## Finding the share of In replaced by Ga that gives InAs (wurtzite) a desired volume per atom

The question here is at which share of In replaced by Ga the volume per atom of InAs (wurtzite) reaches 25.6 Å³, within 0.3 Å³. Calculations with r2SCAN in the unnamed code are used to answer it. Calculations are available only at the following settings: 0, 25, 50, 75 and 100 %.

At 100 %, the first run gives 22.7 Å³.

The opening run was placed at the edge of the range of settings. Its result fell short of the target, which leaves only the settings on one side to explore. Moving to 50 % gives 25.6 Å³. With that, the target is met within the tolerance, and the search ends.